Finding a crystal with a chosen density among crystals that contain antimony

There are 9 crystals that contain antimony to choose from. We want one whose density is 5.42 g/cm³, within 0.08 g/cm³, and we calculate one candidate at a time with PBE+D4 in VASP. The table below gives the mean atomic mass of each candidate, which is known in advance.

```
candidate	mean atomic mass (u)
Cu2SbI (P3m1)	93.9
AlSb (zinc blende)	74.4
GaSb (wurtzite)	95.7
InSb (zinc blende)	118.3
BiSb (zinc blende)	165.4
Sr2AlSbO6 (Fm-3m)	42.0
CsLi2Sb (Heusler)	67.1
BiSb (NiAs type)	165.4
AlIn2Sb3 (P3m1)	103.7
```

Earlier results for crystals that contain antimony show that those with a higher mean atomic mass mostly have a higher density. We use this to guide the choice. The search opens with CsLi2Sb, whose density turns out to be 4.05 g/cm³. Too low. To bring the value up, we move to a higher mean atomic mass. The next candidate is InSb with 118.3 u, and it gives 5.62 g/cm³. Drawing a straight line through the last two results, we expect the target near a mean atomic mass of 111.8 u. The closest remaining candidate is AlIn2Sb3 at 103.7 u, and it gives 5.23 g/cm³. The search ends here without a match. Judging by the results so far and the rule that guided the search, the wanted crystal should have a mean atomic mass between 103.7 u and 118.3 u. None of the untried candidates falls in that range. The closest result came from AlIn2Sb3, at 5.23 g/cm³.